# Tuning the mean nearest-neighbour distance of CrWSi2Ge2 (Amm2) by varying the biaxial strain in the (100) plane

The question was at which biaxial strain in the (100) plane CrWSi2Ge2 (Amm2) would have a mean nearest-neighbour distance of 2.550 Å, to within 0.002 Å. Calculations with r2SCAN in the unnamed plane-wave code were used to answer it. Runs were possible only at the settings -2, -1, 0, +1 and +2 %, so the calculations were limited to these values.

I started at -2 %, which gave 2.529 Å.

At this point the value was too low. From physics, stretching a crystal usually moves its atoms apart. Following this, -1 % was run next and gave 2.549 Å. This met the target of 2.550 Å within the tolerance, so the search was complete.